To find the share of Zn replaced by Cd at which the mean nearest-neighbour distance of ZnO (zinc blende) is 2.068 Å, within 0.010 Å, I ran a series of calculations with PBE in the unnamed plane-wave code. Bear in mind that the calculations can be set up at 0, 25, 50, 75 and 100 % and at no other settings.

To begin with I tried 100 %, which gave 2.223 Å. Since the starting run sat at the extreme end of the range and its result was already too high, the search could only move the other way. I tried 75 % next and got 2.090 Å. This was in the right direction but still short, so I continued to 25 % and got 2.035 Å. From a linear estimate based on the last two runs, the target should lie near 55 %, so I went to the nearest available setting, 50 %, and got 2.064 Å. Since this lies within the tolerance, the search was complete after four runs.